Share of Mg replaced by Zn needed for a given band gap in MgCN2 (R-3m)

Calculations with evGW0@r2SCAN, run in VASP, were used to find the share of Mg replaced by Zn that brings the band gap of MgCN2 (R-3m) to 4.42 eV, allowing a deviation of 0.06 eV. Before these calculations, each structure was relaxed with HSE06. Calculations for this entry are available only at 0, 25, 50, 75 and 100 %.

Starting at 100 %, the calculation gives 4.23 eV. The opening run sat at the end of the available range and fell short of the target. Only one direction is left to try, so 75 % follows, with a result of 4.27 eV. The direction is right but the distance too short. At 50 %, further along, the value comes out at 4.41 eV. With this the result falls inside the tolerance, so no further runs are needed.